The search asks which of 9 crystals of space group P-6m2 has a maximum zone-centre phonon frequency without LO shift of 609 cm⁻¹, within 10 cm⁻¹. The maximum zone-centre phonon frequency without LO shift is calculated with HSE06 in the unnamed code, one candidate at a time. For each candidate, the bulk modulus is already available from earlier calculations and is collected in the table that follows.

| candidate | bulk modulus (GPa) |
|---|---|
| Ti3MoN4 | 317.88 |
| Sr2NiCuP2 | 75.35 |
| Sr2NiCuSb2 | 55.03 |
| RuMoGe | 266.11 |
| VRuGe | 234.46 |
| LaAlGa | 68.25 |
| TaRuGe | 246.16 |
| V3MoN4 | 386.31 |
| NbRuGe | 235.34 |

Since earlier results for crystals of space group P-6m2 show that those with a higher bulk modulus mostly also have a higher maximum zone-centre phonon frequency without LO shift, the bulk modulus served as a guide in choosing the next candidate.

A first calculation, for NbRuGe, returns 273 cm⁻¹. The value falls short, so V3MoN4 is calculated next, as its bulk modulus of 386.31 GPa is higher. This gives 706 cm⁻¹. A linear estimate from the last two results suggests a bulk modulus of about 352.49 GPa. Among the crystals not yet calculated, Ti3MoN4 is the closest, at 317.88 GPa, and its result is 607 cm⁻¹. With this the search ended, since this crystal meets the target of 609 cm⁻¹, after three runs in total.